Matching a target effective hole mass within crystals that contain scandium

The aim is to find, among 9 crystals that contain scandium, a crystal whose effective hole mass is within 0.060 mₑ of 0.803 mₑ. Each candidate is calculated in turn with r2SCAN in VASP 6.6.1. All crystal structures were relaxed beforehand with PBE.

The band gap of each candidate, known from earlier calculations, is listed below.

| candidate | structure | band gap (eV) |
|---|---|---|
| ScAlO3 | R3c | 5.27 |
| ScAlGa4N6 | P3m1 | 2.61 |
| LaY2ScO6 | R3 | 4.86 |
| Sc4GaN5 | C2/m | 0.85 |
| ScAlO3 | R3m | 4.54 |
| ScAlN2 | P-4m2 | 2.59 |
| Sc2GeSnO6 | R3 | 2.45 |
| ScAlGaBP4 | P1 | 1.09 |
| Sc2AlN3 | C2/m | 0.85 |

Since earlier results for crystals that contain scandium show that a larger band gap mostly goes with a larger effective hole mass, the choice follows this trend. The search begins with ScAlN2, with an effective hole mass of 1.918 mₑ. Being too high, the result calls for a smaller band gap. Sc2AlN3, with 0.85 eV, gives 0.434 mₑ. A straight line through the last two points gives a band gap of about 1.28 eV. We take ScAlGaBP4, whose band gap of 1.09 eV is nearest among those left, and obtain 0.768 mₑ. This is the crystal sought, and the search ends.